Target for this search: a lattice parameter a of 3.20 Å for InB3As2N2 (R3m), within 0.01 Å, set by choosing the pressure. The runs are done with PBEsol in VASP. Runs are possible only at the following settings: 0, 4, 8, 12 and 16 GPa.

The search begins at 0 GPa, which gives 3.26 Å.

At present the value is too high. Physics tells us that pressure usually shortens the lattice parameters, so 8 GPa comes next. Its result is 3.20 Å.

After two runs, 8 GPa gives 3.20 Å, which is close enough to 3.20 Å.